# Finding the share of In replaced by Al that gives GaIn2As3 (Imm2) a target volume per atom

Here I determine, with PBEsol calculations in VASP, the share of In replaced by Al at which GaIn2As3 (Imm2) has a volume per atom of 23.144 Å³ within 0.200 Å³. The available settings are 0, 25, 50, 75 and 100 %, and I have no runs between them.

Starting at 50 %, I get 24.447 Å³. That is too high, and from one run I cannot tell which way to go, so I make a second run at 100 %. It gives 22.849 Å³.

The runs at 50 % and 100 % lie on either side of the target, so I go to 75 % between them and obtain 23.636 Å³. None of the available settings gives a result within the tolerance. The target of 23.144 Å³ sits between the values for 75 % and 100 %, which are neighbours. Of the two, 100 % is closer, at 22.849 Å³. Drawing a straight line between them, I estimate the target at about 91 %.